## Search of crystals of space group R32 for a set value of refractive index

Calculations with PBEsol in VASP are used to find, among 11 crystals of space group R32, one whose refractive index is 2.557 within 0.030. Candidates are taken one at a time. The following table lists the band gap of the candidates, drawn from calculations carried out earlier.

| candidate | band gap (eV) |
|---|---|
| LaYAl2O6 | 4.52 |
| ScInO3 | 2.84 |
| RbBe2BO3F2 | 6.07 |
| KBe2BO3F2 | 6.16 |
| LaLuAl2O6 | 4.92 |
| CdTiO3 | 1.87 |
| KCd2BO3F2 | 2.20 |
| LaAl2InO6 | 1.85 |
| MgSiO3 | 5.02 |
| KMg2BO3F2 | 4.41 |
| KZn2BO3F2 | 3.39 |

Among crystals of space group R32, a larger band gap has mostly gone with a lower refractive index in earlier results, and the choice of candidates is guided by this.

1. Beginning with RbBe2BO3F2, the result is 1.500.
2. The result is below the target, which points to a crystal with a smaller band gap. CdTiO3, whose band gap is 1.87 eV, gives 2.549.

Being within the tolerance, this crystal satisfies the search, and no further candidates are examined.